A screen of crystals that contain tellurium for a given band gap

Target: a band gap of 2.4 eV ± 0.1 eV, sought among 12 crystals that contain tellurium. Each candidate is a separate HSE06 calculation in VASP. Structures were taken as relaxed with PBE prior to the calculations reported here.

The table below gives the known mean atomic mass for every candidate.

```
candidate,mean atomic mass (u)
Ge4PbTe3Se2 (I4mm),103.8
Mg5Te2S3 (I-4m2),47.3
LaAgTeO (P3m1),97.6
La2TeO6 (R-3),55.7
Ge2SnTe2Se (P3m1),99.7
Y2TeO2 (I4/mmm),67.5
CdSnTeS (R3m),97.7
Sc3BiTe4Se2 (Pm),101.2
Ca2TeSe (R-3m),71.7
MgCdTeS (R3m),74.1
Ga2In6Te7S (Amm2),109.6
La2Te2BrCl (Pmc2_1),108.1
```

The choice was guided by earlier results for crystals that contain tellurium: where the mean atomic mass is higher, the band gap is mostly smaller.

The search begins with Ge4PbTe3Se2, whose band gap comes out at 0.3 eV.

With the result too low, the next choice is Ca2TeSe, which has a lower mean atomic mass (71.7 u). The calculation gives 2.4 eV.

That matches 2.4 eV closely enough, so the search stops after two runs.